## Pressure as a means of setting the volume per atom of BN (wurtzite)

For BN (wurtzite), the question is which pressure brings the volume per atom to 5.795 Å³, within 0.007 Å³. This is answered by calculations with PET-MAD-S 1.6 in UPET. Runs are limited to 0, 3, 6 and 9 GPa, and no intermediate settings are available.

Starting at 0 GPa, we obtain 5.891 Å³. So far the value is too high. It is known that pressure lowers the volume per atom. The search therefore moves to 3 GPa, which gives 5.843 Å³.

A linear estimate from the last two results places the target near 6.0 GPa. We therefore run at 6 GPa, the closest available setting, and obtain 5.797 Å³. This agrees with the target of 5.795 Å³ within the tolerance, and the search ends after three runs.